Picking a crystal by its Debye temperature among crystals of three elements

Here's the question. We have 10 crystals of three elements. Which one has a Debye temperature of 187.3 K, within 20.0 K? We calculate the Debye temperature with PBE in the unnamed plane-wave code, one candidate at a time. What we know going in is the mean atomic mass of every candidate:

```
candidate          mean atomic mass (u)
In2AsP (P3m1)                     83.88
LaAl3Pd (I4mm)                    65.26
Zr3Ge3N8 (R-3m)                   43.12
AlCo2O4 (spinel)                  29.83
Zr3HfO8 (Immm)                    48.35
Ga2AsP (P-4m2)                    61.34
Y4BiSb3 (Pm-3m)                  116.24
InAuSb2 (P-4m2)                  138.83
Ba3Sn2O7 (I4/mmm)                 63.45
ScGaN2 (P3m1)                     35.67
```

In crystals of three elements, earlier results link the two the other way round. A higher mean atomic mass mostly means a lower Debye temperature. We let that steer the choice.

1. Let's begin with ScGaN2. We get 511.1 K.
2. That's above the target. We go for a higher mean atomic mass: Y4BiSb3, with 116.24 u. Result: 248.4 K.
3. A linear estimate from the last two results says: mean atomic mass near 134.98 u. The nearest candidate left is InAuSb2, with 138.83 u. Result: 102.7 K.

So the search ends without a match. From what we have seen, and from the rule we used, the right crystal would have its mean atomic mass between 116.24 u and 138.83 u. No remaining candidate has that. The closest was Y4BiSb3, with 248.4 K.